## Finding a crystal with a chosen volume per atom among crystals of four elements

The task is to find, among 13 crystals of four elements, one with a volume per atom of 12.86 Å³ (within 0.40 Å³). Candidates are calculated one by one using PBEsol in SIESTA.

The table below gives the mean atomic mass of each candidate, which is known beforehand.

| candidate | mean atomic mass (u) |
|---|---|
| TiAl2WSn2 (Cc) | 87.18 |
| TaNb2VN4 (P3m1) | 59.22 |
| LiAlSn2O6 (P4/mmm) | 36.73 |
| GaCuTeS (Amm2) | 73.23 |
| ScAl2InN4 (R3m) | 33.72 |
| SrHf2PbO6 (Fm-3m) | 74.78 |
| Mg2SiGeO6 (Cm) | 24.53 |
| Co2Cu3AgSn2 (Amm2) | 81.72 |
| Al5RhWMo (P4/mmm) | 64.70 |
| NbAlCuAg (P4mm) | 72.83 |
| Al3InB2N6 (Cm) | 25.12 |
| Ga6SbPS4 (C2/m) | 58.28 |
| Li2GaPTe (P4/mmm) | 48.44 |

Among crystals of four elements, a higher mean atomic mass has mostly gone with a larger volume per atom in earlier results. That guides the choice here.

The search opens with ScAl2InN4, whose volume per atom is 10.21 Å³. The result is too low. We move to Li2GaPTe, whose mean atomic mass is higher at 48.44 u, and get 19.98 Å³. The linear estimate is a mean atomic mass of about 37.71 u. LiAlSn2O6, whose mean atomic mass is 36.73 u, comes nearest and gives 12.71 Å³. This crystal meets the target, and we stop.